At which strain along [0001] under uniaxial stress does the minimum direct gap of Ga3InSeS3 (P3m1) reach 2.77 eV, within 0.01 eV? We answer this with r2SCAN0 calculations in VASP. Structures come from an earlier relaxation with PBE+D3(BJ). The calculations can be run at -3, -2, -1 and 0 % and at no other settings.

The first run, at -2 %, gives 2.85 eV. That is too high, and one run does not show which way to go, so a second run is made at -1 %. It gives 2.93 eV. A straight line through the two latest runs hits the target near -3.0 %, so the next run is at -3 %. It gives 2.77 eV. That is close enough to the target of 2.77 eV, and no further runs are needed.